# Adjusting biaxial strain in the (0001) plane to reach a target band gap in MgZnO2 (R-3m)

To find the biaxial strain in the (0001) plane that gives MgZnO2 (R-3m) a band gap of 3.223 eV (within 0.008 eV), we ran a series of rSCAN calculations in GPAW 26.7.0. Structural relaxation was done separately, with PBE, ahead of the calculations reported here. Keep in mind that the calculations are available at -2.4, -1.6, -0.8 and 0 % and at no other settings.

We start at −0.8 %. This gives 3.167 eV.

That is too low, and a single run does not tell us which way to move. A second run at −2.4 % gives 3.265 eV.

A linear estimate from the last two runs puts the target near −1.71 %. We run at −1.6 %, the closest available setting, and get 3.218 eV.

This is acceptably close to the target of 3.223 eV, so the search is complete.